For 14 crystals that contain indium, the question is which one has a minimum direct gap of 0.319 eV, give or take 0.070 eV. The minimum direct gap of each candidate is calculated in turn with PBEsol in FLEUR MaX-R8.1. These calculations start from structures that had already been relaxed with r2SCAN. The mean atomic mass is already known for every candidate and is listed below.

```
candidate	structure	mean atomic mass (u)
Y3Sc2InN6	P-3m1	46.29
ScInN2	P3m1	46.95
Sc2AlIn2N5	R-3m	41.66
LiInTe2	I-42d	94.24
ScInN2	I4_1/amd	46.95
CaIn2O4	spinel	47.67
Y2ScInN4	I-4m2	49.20
In4AsP3	Cm	78.39
In6WO12	R-3	56.04
YSc4In3N8	Pm	45.33
InAlSb2	P3m1	96.33
Lu2ScInN4	I-4m2	70.72
InF3	R-3c	42.95
InTlS2	I4/mcm	95.83
```

For crystals that contain indium, earlier results suggest that the minimum direct gap is mostly smaller where the mean atomic mass is higher. Candidates are chosen with this in mind. For YSc4In3N8, the first candidate, the result is 0.952 eV. Too high. The search turns to In6WO12, whose mean atomic mass of 56.04 u is higher, and finds 2.084 eV. This does not fit the rule of thumb: the result for In6WO12 is further from the target, showing that mean atomic mass alone does not settle it. The search continues. Since the value is above the target, a candidate with a higher mean atomic mass is chosen: LiInTe2, at 94.24 u. Its result is 1.407 eV. That is too high, so a crystal with a higher mean atomic mass comes next: InAlSb2, with 96.33 u. It gives 0.304 eV. That makes it the crystal sought, and the search stops after four runs.